**Finding the pressure that gives LaYO3 (P3m1) a chosen isotopically pure lattice thermal conductivity at 300 K**

The aim here is an isotopically pure lattice thermal conductivity at 300 K of 7.94 W/(m K) for LaYO3 (P3m1), to within 0.20 W/(m K), by adjusting the pressure. Each trial is a calculation with PBEsol in VASP 6.6.1. It helps to keep in mind that the calculations cover just 0, 1.5, 3 and 6 GPa, and nothing beyond these settings.

Starting at 0 GPa, the calculation returns 4.95 W/(m K).

The first run already used a setting at one end of the available range, and its result came out too low. That leaves only settings on one side to try, so the next run uses 3 GPa. It gives 6.39 W/(m K).

A straight line through the last two runs reaches the target at about 6.2 GPa. The nearest available setting is 6 GPa, which gives 7.96 W/(m K).

The target of 7.94 W/(m K) has now been reached closely enough, and the search finishes after three runs.